## Candidates among crystals that contain aluminium with a prescribed volume per atom

A crystal with a volume per atom of 34.6 Å³, to within 0.9 Å³, is to be found among 14 crystals that contain aluminium. Each candidate is calculated in turn with SevenNet-l3i5 in SevenNet.

The mean atomic mass of each candidate is already known and is listed below.

| candidate | structure | mean atomic mass (u) |
|---|---|---|
| Mg3Al2S6 | R3 | 29.02 |
| Al4GaSb5 | Imm2 | 78.65 |
| Sc2AlGa3N6 | C2/m | 34.18 |
| Ba2AlAs | Amm2 | 94.14 |
| Al5As2P3 | R3m | 37.77 |
| Al4Co2NiPt | P4/mmm | 59.95 |
| Al3Ga2Sb5 | C2 | 82.92 |
| ScAlSb2 | P4/mmm | 78.86 |
| Al3GaSb3As | R3m | 73.86 |
| AlGaIn4N6 | Cm | 53.34 |
| AlIn2Bi2P | I-4m2 | 117.59 |
| Y6AlGaC2 | R-3m | 65.42 |
| TiNbAl2Co8 | P3m1 | 55.52 |
| AlGa4N5 | R-3m | 37.59 |

In the earlier results for crystals that contain aluminium, the volume per atom was mostly larger for crystals whose mean atomic mass is higher. This trend guided the order in which candidates were examined.

First, Y6AlGaC2 is calculated, giving a volume per atom of 23.3 Å³. The last value lies below the target. Moving to a higher mean atomic mass, Ba2AlAs (94.14 u) is calculated, and 34.8 Å³ is obtained. The target of 34.6 Å³ is matched within the tolerance by this crystal, and the search was closed after two runs.